**In-plane stress of Al4C3 (R-3m) as a function of biaxial strain in the (0001) plane**

Aim: to find the biaxial strain in the (0001) plane at which the in-plane stress of Al4C3 (R-3m) reaches −4.7 GPa, within 0.4 GPa. Method: PBEsol calculations in Quantum ESPRESSO 7.5. The available settings are limited to -1, -0.5, +0.5 and +1 %, and each run uses one of these.

Run 1, at +1 %, gives 4.1 GPa. At this stage the result is too high, and more stretching needs more tensile stress. Setting −0.5 % is therefore run next. It gives −2.2 GPa.

The last two runs, joined by a straight line, place the target at about −1.10 %. At −1 %, the nearest setting available, the result is −4.6 GPa. That lies within the tolerance, and no further runs are needed.

The runs described above are listed below in the order in which they were carried out.

| strain (%) | in-plane stress (GPa) |
|---|---|
| 1 | 4.1 |
| −0.5 | −2.2 |
| −1 | −4.6 |